**Al2NiRh (P4/mmm): matching a target volume per atom through the biaxial strain in the (001) plane**

The task was to find the biaxial strain in the (001) plane that brought the volume per atom of Al2NiRh (P4/mmm) to 12.41 Å³, within 0.01 Å³. Each run was a PBEsol calculation done in GPAW 26.7.0. We could only run calculations at -3.6, -2.4, -1.2 and 0 %, so we limited the search to these settings.

As a starting point we chose 0 %. The result was 12.56 Å³.

We were too high at this stage. Since stretching a crystal usually gives it more volume, we moved to -1.2 %, on the side that should correct this. That run gave 12.47 Å³.

From the last two points, a straight line gave about -2.0 % for the target. The nearest available setting was -2.4 %. It gave 12.40 Å³.

Since this was close enough to the target of 12.41 Å³, no further runs were needed.